Using r2SCAN+D4 in VASP 6.6.1, I vary the biaxial strain in the (0001) plane until the mean nearest-neighbour distance of Hg2SeS (P3m1) is 2.5567 Å to within 0.0020 Å. I can only run the calculations at -3.6, -2.4, -1.2 and 0 %.

Starting at 0 %, I get 2.5999 Å. The current value is too high, and stretching a crystal usually moves its atoms apart. That points me to -2.4 %, which came out at 2.5728 Å. A straight line through the last two runs reaches the target at about -3.8 %. The nearest setting available is -3.6 %, which gives 2.5577 Å. This is within tolerance, so the search ends after three runs.